At what strain along a shortest lattice vector under uniaxial stress does the film height of Sb2S3 (single layer) come to 6.503 Å, within 0.004 Å? This is answered by calculations with PET-OMAD-S, carried out in UPET 0.3.1. Calculations exist at -1.6, -0.8, 0, +0.8 and +1.6 %. Settings in between were not run.

Starting at 0 %, the calculation gives 6.458 Å. The value is below the target, and a single run does not show the direction to take. A second run at +0.8 % gives 6.433 Å. Following a straight line through the two most recent runs, the target would be met at roughly −1.44 %. At −1.6 %, the nearest setting, the result is 6.500 Å. Since this falls within the tolerance, the search is complete.